We determine the biaxial strain in the (001) plane at which the strain normal to the plane of AlRu (CsCl type) reaches −0.998 % within 0.200 %, using r2SCAN calculations in GPAW. Calculations are available only at the following settings: -2.4, -1.2, +1.2 and +2.4 %.

The first run, at −1.2 %, gives 1.134 %. The current value is too high. Since a crystal that is stretched in a plane usually gets thinner across it, the next run uses +2.4 % and gives −2.018 %. Taking the last two results as linear gives about +1.2 % for the target. The nearest available setting is +1.2 %, with −1.053 %. This agrees with the target within the tolerance. The search ends after three runs.